For HfSeS (single layer), we want the biaxial strain in its plane that gives a maximum zone-centre phonon frequency without LO shift of 307.8 cm⁻¹ within 1.0 cm⁻¹. Calculations with PBEsol in VASP 6.6.1 settle this. Keep in mind that runs can be done only at 0, +0.8, +1.6 and +2.4 %.

We start at +0.8 % and obtain 304.8 cm⁻¹. The result lies too low. A single run shows no direction, so we add one at +1.6 %, giving 299.6 cm⁻¹.

A linear estimate from the last two runs puts the target near +0.34 %. We run at 0 %, the closest setting available, and get 309.9 cm⁻¹. The search stops without a setting that hits 307.8 cm⁻¹ within the tolerance. The results for the neighbouring settings 0 % and +0.8 % bracket the target, and 0 % is the closer of the two, at 309.9 cm⁻¹. A linear estimate places the target at roughly +0.33 %.